The aim is to find, by calculation with PBEsol in VASP 6.6.1, the biaxial strain in the (001) plane for which the density of HfNbPb2O6 (P4/mmm) equals 9.461 g/cm³ within 0.020 g/cm³. Calculations are available at -1.5, -0.75, 0, +0.75 and +1.5 % and at no other settings.

We begin at -1.5 %, where the calculation yields 9.800 g/cm³. It is known that stretching a crystal usually lowers its density. Given a value that is too high, the search turns to 0 %, where the result is 9.601 g/cm³. The linear estimate from the last two runs is about +1.06 %, and the nearest available setting, +0.75 %, yields 9.505 g/cm³. That step was in the right direction, though too short. Going on to +1.5 % gives 9.412 g/cm³. Both +0.75 % and +1.5 %, adjacent in the list of settings, give results on opposite sides of the target of 9.461 g/cm³, and neither is close enough. The nearer is +0.75 %, with 9.505 g/cm³. Interpolating linearly between them gives about +1.10 %.